Runs with PBEsol in VASP determine the strain along [1-100] under uniaxial stress at which WMoN2 (P6_3/mmc) has a volume per atom of 10.06 Å³, within 0.01 Å³. Runs are possible at 0, +1, +2 and +3 % only.

Starting at 0 %, the calculation gives 9.92 Å³. So far the result is too low, and stretching a crystal usually gives it more volume. The next run therefore uses +2 % and yields 10.01 Å³. By a linear estimate from the last two runs, the target lies at about +3.1 %. At the nearest setting, +3 %, the result is 10.06 Å³. This meets the target of 10.06 Å³ within the tolerance, so no further run follows.